## A search among crystals of space group I-4m2 that contain nitrogen for a given shear modulus

Which of 12 crystals of space group I-4m2 that contain nitrogen has a shear modulus of 134.8 GPa, within 5.0 GPa? To find out, we calculate the shear modulus for one candidate after another with PET-MAD-S 1.6 in UPET.

Earlier calculations already give the formation energy of each candidate, as listed in the table below.

| candidate | formation energy (eV/atom) |
|---|---|
| YSc2InN4 | -1.5553 |
| Y2ScInN4 | -1.5094 |
| YSc2AlGa4N8 | -1.0911 |
| Nb4CN2 | -0.9752 |
| AlGa2Sb2N | 0.0791 |
| Ga5AsN4 | -0.4507 |
| AlIn2Sb2N | 0.0397 |
| AlB2PN2 | -0.7088 |
| Ga2InB2N5 | -0.3959 |
| Zr2Hf2CN2 | -1.4891 |
| Au4IN | 0.5552 |
| ZrHf2TiN4 | -1.9311 |

Among crystals of space group I-4m2 that contain nitrogen, a higher formation energy has mostly gone together with a lower shear modulus in earlier results. We use this to choose the next candidate.

1. A first calculation for Ga2InB2N5 gives a shear modulus of 125.3 GPa.
2. Because the result is too low, we choose Ga5AsN4 next, whose formation energy of -0.4507 eV/atom is lower. Its value is 67.3 GPa.
3. The result for Ga5AsN4 moved away from the target, against the rule of thumb, so the formation energy is clearly not all that counts. The search continues. Because the result is too low, we choose Zr2Hf2CN2 next, whose formation energy of -1.4891 eV/atom is lower. Its value is 138.1 GPa.

With this result the search is complete, as this crystal is the one we set out to find.